**Selection of a crystal by Debye temperature from crystals of space group P-43m**

Which of 8 crystals of space group P-43m has a Debye temperature of 379.7 K within 10.0 K is determined by PBEsol+D3 calculations in SIESTA, one candidate at a time. Earlier calculations provide the mean nearest-neighbour distances below for the candidates.

```
candidate,mean nearest-neighbour distance (Å)
Cd4TeSe3,2.6450
Ca4H3F5,2.3316
Ca4H7F,2.3114
Zn4TeSe3,2.4695
Mg4TeSe3,2.6006
Ga3InAs4,2.4825
Ga3AlAs4,2.4509
Zn4S3O,2.1300
```

Among crystals of space group P-43m, a larger mean nearest-neighbour distance has mostly gone with a lower Debye temperature in earlier results. The search uses this as a guide.

1. The Debye temperature of Ga3InAs4, the first candidate, comes out as 302.3 K.
2. The result is too low. Next is Ca4H3F5, whose mean nearest-neighbour distance is smaller (2.3316 Å), giving 525.3 K.
3. The last two results, joined by a straight line, point to a mean nearest-neighbour distance of about 2.4301 Å. The nearest candidate left is Ga3AlAs4 (2.4509 Å), which gives 341.2 K.

No untried candidate has a mean nearest-neighbour distance between 2.3316 Å and 2.4509 Å, the interval that the results and the search rule give for a target of 379.7 K. The search therefore stops here. The nearest value was 341.2 K, for Ga3AlAs4.